A series of PBEsol calculations in GPAW was undertaken to establish the thickness of a hydrogen-capped film with (001) faces at which the minimum direct gap of Si (diamond) lies within 0.070 eV of 2.427 eV. Calculations can be carried out only at the following settings: 4.1, 6.8, 9.5 and 12.2 Å.

The initial run was made at 9.5 Å and produced 1.182 eV. The value falls short of the target, but from one run it cannot be told which way to go. A second calculation at 6.8 Å was carried out for this reason and yielded 1.558 eV. As the last step did not go far enough, though in the right direction, the next setting was 4.1 Å. It produced 2.413 eV. The tolerance is met, and the search is accordingly closed.

The table below gives the complete record of runs, arranged in the order in which they were made.

```
thickness (Å)	minimum direct gap (eV)
9.5	1.182
6.8	1.558
4.1	2.413
```